### Controlling the density of SbSeI (Pnma) through the share of Se replaced by S

To determine the share of Se replaced by S at which SbSeI (Pnma) attains a density of 5.92 g/cm³, within 0.03 g/cm³, a series of PBE+D3(BJ) calculations was carried out in VASP. Calculations are available only at 0, 25, 50, 75 and 100 %, so the search is confined to these settings.

The value obtained at 25 %, the starting point, is 5.77 g/cm³.
The value is too low, but the direction of the required change is not yet known. A calculation at 50 % gives 5.64 g/cm³.
The value moved away from the target, and the search therefore turns to 0 %, on the opposite side, yielding 5.90 g/cm³.
This is close enough to the target of 5.92 g/cm³, and the search ended after three runs.